Calculations with VASP 6.6.1, using PBEsol, are employed to determine the strain along [1-100] under uniaxial stress at which the effective hole mass of Mo4Te7Se (P3m1) equals 1.510 mₑ to within 0.010 mₑ. Before these calculations, the structures were relaxed using rev-vdW-DF2. Calculations are, however, available only at -1, -0.5, 0, +0.5 and +1 %, so the answer must be drawn from these settings alone.

Starting at 0 %, one obtains 1.560 mₑ. This is too high, and a single run does not show in which direction to proceed, so a second run is made at +0.5 %. It gives 1.504 mₑ. As this is within the tolerance of the target, the search is complete, having required two runs in all.